For MnFe3 (P4/mmm), the biaxial strain in the (110) plane giving a density of 8.239 g/cm³ within 0.010 g/cm³ is located by calculations with PBE in VASP 6.6.1. Calculations are available only at the following settings: -2, -1, 0, +1 and +2 %.

Starting at +2 %, the calculation returns 8.100 g/cm³. It is known that stretching a crystal usually lowers its density. As the value was too low, the search moved to 0 %, and the result was 8.238 g/cm³. This lies within the tolerance of the target value, and the search ends here.